We search for the biaxial strain in the (010) plane that brings the band gap of Si3Ge3N8 (Pm) to 3.433 eV within 0.020 eV, using PBEsol in VASP 6.6.1. The setup permits calculations at -2, -1, 0, +1 and +2 % and at no other settings.

We start at 0 % and obtain 3.267 eV. That lies below the target. One run cannot show which way to move, so the next run goes to +1 % and gives 3.107 eV. A straight line through the last two runs reaches the target at about -1.0 %. The nearest available setting is -1 %, which gives 3.385 eV. The direction is right and the step too small. A run further on, at -2 %, yields 3.433 eV. That meets the target of 3.433 eV within the tolerance, and the search stops.